This study seeks the strain along [1-100] under uniaxial stress that brings the minimum direct gap of MoS2 (R3m) to 1.858 eV, within 0.007 eV, by means of r2SCAN+D3(BJ) calculations with the unnamed code. Runs could be performed exclusively at -2, -1, 0, +1 and +2 %, and no intermediate settings were considered.

We begin at +1 %, which gives 1.752 eV. The result falls short of the target. As the direction of the dependence is not yet known, a further run at -1 % is performed, yielding 1.842 eV. The last step went in the right direction but not far enough, so the next run is made further on, at -2 %. It gives 1.879 eV. No available setting meets the target of 1.858 eV within the tolerance. The adjacent settings -2 % and -1 % bracket it, and the nearer result is that of -1 %, namely 1.842 eV. A straight line between the two results would reach the target near -1.4 %.